### Search among crystals of four elements for a crystal with a prescribed minimum direct gap

Calculations with the unnamed code at the HSEsol level were carried out candidate by candidate to find which of 14 crystals of four elements has a minimum direct gap of 6.37 eV within 0.10 eV. The geometries were taken from earlier relaxations performed with PBE. The following table lists the mean atomic mass, already known, for each of the candidates.

| candidate | structure | mean atomic mass (u) |
|---|---|---|
| LaZr2CuO6 | P4/mmm | 48 |
| Au2BiSbSe4 | Cc | 130 |
| HfSi2SnO8 | Cmmm | 40 |
| AlGa2In2As5 | R3m | 77 |
| YSc3InN5 | R3m | 41 |
| Zn3Cd3Se5S | P3m1 | 80 |
| Y2TaSbO8 | Cm | 51 |
| AlGaIn2O6 | R3 | 42 |
| BaSc2TiO6 | R32 | 37 |
| KTaBi2O6 | P4mm | 73 |
| YSc2Ga2N5 | R3m | 39 |
| Sr3HfTi2O9 | P4/mmm | 45 |
| CsCaLiF4 | P4/mmm | 37 |
| Zr2HfTiO8 | Pmm2 | 45 |

Among crystals of four elements, a higher mean atomic mass has mostly gone with a smaller minimum direct gap in earlier results, and the choice of candidates is guided by this.

Calculated first, Y2TaSbO8 has a minimum direct gap of 5.16 eV.

The value lies below the target, and the next candidate, CsCaLiF4, has a lower mean atomic mass of 37 u. It yields 6.32 eV.

This matches the target of 6.37 eV within the tolerance, so this crystal is the one in question.